### A search among crystals of space group I4_1md for a given bulk modulus

The task is to identify which of 8 crystals of space group I4_1md has a bulk modulus within 3 GPa of 316 GPa, calculating the bulk modulus with PBE in CP2K for one candidate at a time. For each candidate, the mean nearest-neighbour distance is known from earlier calculations:

```
candidate,mean nearest-neighbour distance (Å)
NbN,2.2253
TaP,2.5300
TaGe,2.6300
NbP,2.5499
WP,2.4648
WAs,2.5705
NbAs,2.6410
TaAs,2.6226
```

Among crystals of space group I4_1md, a larger mean nearest-neighbour distance has mostly gone with a lower bulk modulus in earlier results, and the search uses this as a guide.

The search begins with WP, which gives 242 GPa. Too low. Next is NbN, whose mean nearest-neighbour distance is smaller at 2.2253 Å. Result: 316 GPa. Result: NbN, with 316 GPa, meets the target of 316 GPa.